The aim is to find the pressure at which the lattice parameter b of NaLuTi2O6 (Amm2) reaches 5.369 Å, to within 0.004 Å. The lattice parameter b is calculated with WC in SIESTA. Calculations are available only at the following settings: 0, 2.5, 5 and 7.5 GPa.

The first setting tried is 0 GPa, and the value there is 5.394 Å. As the result to date is too high, and because pressure usually shortens the lattice parameters, the search moves to 5 GPa. This gives 5.346 Å. The last two runs, joined by a straight line, point to about 2.6 GPa. The nearest setting that can be used is 2.5 GPa, giving 5.369 Å. This value is acceptable, being within the tolerance, and the search concludes with three runs in all.